**Search among crystals that contain silicon for a given mean nearest-neighbour distance**

Target: mean nearest-neighbour distance of 2.26 Å, within 0.03 Å, among 13 crystals that contain silicon. Method PBEsol, program Quantum ESPRESSO 7.5, one candidate per run. Already available for all candidates is the mean atomic mass:

| candidate | mean atomic mass (u) |
|---|---|
| RuSi (P2_13) | 64.6 |
| TiSiO4 (P6_3mc) | 23.3 |
| ZrPd2Si2 (I4/mmm) | 72.0 |
| VMoSi (half-Heusler) | 58.3 |
| NbSiC2 (P-4m2) | 36.3 |
| ZnSiP2 (I-42d) | 38.9 |
| CaFeSi2O6 (C2/c) | 24.8 |
| MnNiRhSi (F-43m) | 61.2 |
| CoRuSi2 (P2_1) | 54.0 |
| ZrSiO4 (Cmmm) | 30.6 |
| Pd4Si3Ge (Pm) | 72.8 |
| Ta2V3Si (P6_3/mmc) | 90.5 |
| SiGeSn2O8 (Cmmm) | 38.8 |

In earlier results for crystals that contain silicon, the mean nearest-neighbour distance is mostly larger where the mean atomic mass is higher. This was taken as a guide for the search among crystals that contain silicon.

The first candidate is MnNiRhSi. Its mean nearest-neighbour distance comes out as 2.51 Å. This is too high, so a crystal with a lower mean atomic mass is taken next: ZnSiP2, with 38.9 u. It gives 2.28 Å. The crystal sought is therefore this one. No further candidates were examined.